Target: a volume per atom of 12.107 Å³ for ScInN2 (R-3m), within 0.030 Å³. Variable: biaxial strain in the (10-10) plane. Method: PBE in VASP 6.6.1. The set of possible settings is fixed. It consists of -2, -1, 0, +1 and +2 %.

A first calculation at 0 % yields 12.284 Å³.

Because stretching a crystal usually gives it more volume and the current value is too high, the next setting to try is −1 %. This yields 12.111 Å³.

The tolerance is met. The search stops here.